Sought is the one among 9 crystals that contain nitrogen whose electronic permittivity equals 5.035 within 0.200. Each candidate is calculated in turn with PBEsol using VASP. With PBE, the crystal structures had been relaxed prior to the calculations reported here.

From earlier calculations, the band gap of every candidate is already known, as listed below.

```
candidate,structure,band gap (eV)
Si2GeN4,Imma,1.76
AlN,wurtzite,3.95
ScAlB2N4,P-42m,2.04
BN,wurtzite,4.98
GaN,wurtzite,1.67
YScInN3,P3m1,1.12
YAl2N3,P3m1,2.04
Al2GaN3,P3m1,2.78
ScInN2,R-3m,1.80
```

Since earlier results for crystals that contain nitrogen show a lower electronic permittivity mostly where the band gap is larger, the candidates are chosen with this in mind.

The search begins with Si2GeN4, which gives 5.867. With the value above the target, ScAlB2N4 is tried next for its larger band gap of 2.04 eV. The result is 6.457. The result for ScAlB2N4 moved away from the target, against the rule of thumb, so the band gap is not all that counts. The search continues. For Al2GaN3, chosen for its larger band gap of 2.78 eV after a result that was too high, the calculation gives 5.058. Al2GaN3 meets the target with 5.058, after three runs.